We go through 10 films that contain cadmium one at a time, computing the ionisation energy with PBEsol in VASP 6.6.1, until one lands within 0.05 eV of 5.66 eV.

For each candidate, the mean nearest-neighbour distance is already known from earlier calculations. The table collects these values.

| candidate | crystal structure | film | mean nearest-neighbour distance (Å) |
|---|---|---|---|
| Be4CdSe2S3(11-20) | R3m | 3.6 Å | 2.0751 |
| Cd2HgSeS2(11-20) | P3m1 | 6.3 Å | 2.5060 |
| CdCoF4(010) | Cmmm | 6.9 Å | 2.0666 |
| ZnCdSe2(11-20) | R3m | 4.1 Å | 2.4233 |
| CdPbTe2(11-20) | R-3m | 4.4 Å | 2.8331 |
| MgCd3S4(010) | P2_1/m | 7.6 Å | 2.5145 |
| Cd4Te2SeS(010) | Cm | 11.0 Å | 2.5981 |
| ZnCdSnO4(010) | – | 10 Å, Zn at the surface | 2.0392 |
| Cd2HgTe2Se(11-20) | P3m1 | 6.7 Å | 2.6951 |
| BaCdTe2(110) | – | 10 Å, Cd at the surface | 3.0623 |

Earlier results for films that contain cadmium show that those with a larger mean nearest-neighbour distance mostly have a lower ionisation energy. This guides the choice of candidates.

Starting candidate CdPbTe2(11-20). Result: 4.93 eV. The result lies below the target. Next is ZnCdSe2(11-20), whose mean nearest-neighbour distance is smaller (2.4233 Å), and it yields 5.79 eV. We fit a straight line to the last two results and find a mean nearest-neighbour distance of about 2.4852 Å. Among the rest, Cd2HgSeS2(11-20) (2.5060 Å) is nearest. It gives 5.67 eV. Cd2HgSeS2(11-20) yields 5.67 eV, close enough to 5.66 eV. Done after three runs.